### Screening of crystals that contain zinc with respect to formation energy

Which of 10 crystals that contain zinc has a formation energy of −0.4212 eV/atom, within 0.0700 eV/atom, was determined by calculating the formation energy of the candidates one by one with PBEsol in GPAW.

The mean atomic mass of each candidate, which is already known, is listed in the following table.

| candidate | mean atomic mass (u) |
|---|---|
| ZnBeHg2Te4 (Pmm2) | 123 |
| CaMnZnO4 (I4mm) | 32 |
| ZnPbSb4O12 (P-31m) | 53 |
| Zn2Cd2Te2SeS (P3m1) | 90 |
| ZnHg5Te6 (P31m) | 153 |
| Zn4CuAs3 (P-6m2) | 69 |
| Mn2ZnTe3 (P-3m1) | 93 |
| Zn3Ga2Hg3 (Amm2) | 117 |
| Mg2ZnCd3O6 (Cm) | 46 |
| Zn3SeS2 (P3m1) | 57 |

Among crystals that contain zinc, a higher mean atomic mass has been found in earlier results to go mostly with a higher formation energy, and the selection was guided accordingly.

1. Initially, Zn4CuAs3 was calculated, and its formation energy was found to be 0.1167 eV/atom.
2. As the value was too high, Mg2ZnCd3O6 was taken next because of its lower mean atomic mass of 46 u. A value of −1.6313 eV/atom was obtained.
3. According to a linear estimate, the target corresponded to a mean atomic mass of about 62 u. The next candidate was Zn3SeS2 (57 u), which gave −0.7653 eV/atom.

The search was ended without a match after three runs. From the results obtained and the rule used to guide the search, the wanted crystal would be expected to have a mean atomic mass between 57 u and 69 u, but none of the untried candidates falls within this interval. The closest value was found for Zn3SeS2, at −0.7653 eV/atom.